At which pressure does the band gap of Se2C (Pnma) reach 2.05 eV, within 0.09 eV? I answer this with B1WC calculations in VASP. All calculations start from structures relaxed with HSE06+D3. I can run calculations only at the following settings: 0, 2, 4 and 8 GPa.

The first run, at 0 GPa, gives 3.38 eV.

My first run used the setting at one end of the range, and its result came out too high. That leaves only settings on one side, so I ran 4 GPa next, which gives 2.11 eV. This result lies within the tolerance of the target, and I stop after two runs.